The aim is the number of layers at which GeS (Pnma) has a band gap of 1.227 eV, within 0.020 eV. Runs with rev-vdW-DF2 in VASP are used to find it. Runs are available only at 1, 2, 3 and 5 layers.

The search starts at 3 layers, which gives 1.326 eV. With the result too high and only one run so far, a second is made at 2 layers: 1.407 eV. The direction was wrong. On the other side, at 5 layers, the result is 1.235 eV. This lies within the tolerance of the target, so the search ends.